Searching crystals of three elements for one with the wanted minimum direct gap

I looked for one of 12 crystals of three elements with a minimum direct gap of 1.77 eV within 0.10 eV, calculating the candidates one by one with vdW-DF-cx in SIESTA. The structures had already been relaxed with PBEsol before any of these calculations.

The table below lists each candidate together with its mean atomic mass, known beforehand.

| candidate | structure | mean atomic mass (u) |
|---|---|---|
| ScInN2 | Pmma | 47 |
| LiNbO3 | R-3c | 30 |
| Al3GaSe6 | R-3 | 62 |
| ZrHfO4 | P-4m2 | 56 |
| LiNbO3 | R-3 | 30 |
| BaLi4P2 | I4_1/amd | 32 |
| La2ReO5 | I4/m | 68 |
| Si5CN8 | I-4 | 19 |
| ZnSiO3 | R32 | 28 |
| ZrHfO4 | I4_1/a | 56 |
| InPO4 | P3_121 | 35 |
| RhAsTe | P2_13 | 102 |

I chose candidates with one trend in mind: in earlier results for crystals of three elements, those with a higher mean atomic mass tend to have a smaller minimum direct gap. First up was ZnSiO3, at 3.80 eV. Being above the target, this pointed towards a higher mean atomic mass, so I took Al3GaSe6 next, with a mean atomic mass of 62 u, and got 0.31 eV. A straight line through the last two results puts the target at a mean atomic mass of about 48 u. Of those left, ScInN2 comes nearest with 47 u, and it gave 1.08 eV. A linear estimate based on the last two runs points to a mean atomic mass of about 34 u, so I took InPO4, whose mean atomic mass of 35 u is the nearest remaining. It gave 3.24 eV. I've come to the end of the search without finding a match. Going by the results so far and the rule we've been searching by, the crystal we want should have a mean atomic mass between 35 u and 47 u, but none of the candidates I haven't yet tried falls in that range. Over four runs in all, the nearest I got was ScInN2, at 1.08 eV.